In this exercise we ask at which biaxial strain in the (10-10) plane the mean nearest-neighbour distance of Co4NiSi10 (R-3m) reaches 2.26 Å, within 0.01 Å. We answer it with PBE calculations in VASP. For this exercise, a calculation can be done at -4.5, -3, -1.5 and 0 %, but not in between or beyond these values.

Our first try is at 0 %, and it comes out at 2.31 Å. With the result too high, we use a piece of physics: stretching a crystal usually moves its atoms apart. That puts the next setting at −1.5 %, and the calculation gives 2.29 Å. Since the last change went the right way but not far enough, the next setting is −4.5 %. It gives 2.24 Å. Drawing a straight line through the last two points, we expect the target near −3.3 %. We run the closest setting, −3 %, and get 2.27 Å. This meets the target of 2.26 Å within the tolerance, which took four runs in all.